**Pd2SiGe (P4mm): finding the shear strain between [110] and [001] for a given Fermi velocity**

For Pd2SiGe (P4mm), which shear strain between [110] and [001] gives a Fermi velocity of 7.340 ×10⁵ m/s, within 0.004 ×10⁵ m/s? Each run is a PBE calculation in CP2K 2026.2. Only the following settings are available: 0, +0.75, +1.5 and +2.25 %.

First run: 0 %, giving 7.352 ×10⁵ m/s. The first run used a setting at one end of the range. Its result was too high. Only settings on one side remain. The next run uses +0.75 % and gives 7.343 ×10⁵ m/s. This lies within the tolerance. The search ends.